Identifying a crystal with a target density of states near the Fermi level among crystals of space group Fm-3m that contain oxygen

Which of 8 crystals of space group Fm-3m that contain oxygen has a density of states near the Fermi level of 0.242 states/eV per atom, within 0.008 states/eV per atom? We calculated the density of states near the Fermi level with LAK in VASP 6.6.1, one candidate at a time. All structures used here were relaxed beforehand with r2SCAN. For all candidates, the mean atomic mass is known in advance, as listed below.

```json
[
  {"candidate": "Ba2TiTaO6", "mean atomic mass (u)": 59.95},
  {"candidate": "NaNb2BiO6", "mean atomic mass (u)": 51.38},
  {"candidate": "Ba2NbRuO6", "mean atomic mass (u)": 56.46},
  {"candidate": "KNb2BiO6", "mean atomic mass (u)": 52.99},
  {"candidate": "Sr2WMoO6", "mean atomic mass (u)": 55.10},
  {"candidate": "La2TiFeO6", "mean atomic mass (u)": 47.75},
  {"candidate": "Ba2FePbO6", "mean atomic mass (u)": 63.37},
  {"candidate": "Sr2MnMoO6", "mean atomic mass (u)": 42.21}
]
```

Earlier results for crystals of space group Fm-3m that contain oxygen show that those with a higher mean atomic mass mostly have a lower density of states near the Fermi level. This trend was used to guide the choice among the candidates. The calculation for Ba2FePbO6, taken first, gives 0.118 states/eV per atom. With the value below the target, the search moved to Sr2WMoO6, a crystal with a lower mean atomic mass (55.10 u), which gives 0.157 states/eV per atom. To raise the result, we selected a crystal with a lower mean atomic mass: La2TiFeO6, at 47.75 u. Its calculation yields 0.247 states/eV per atom. The result lies within the tolerance, and this crystal is therefore the one sought.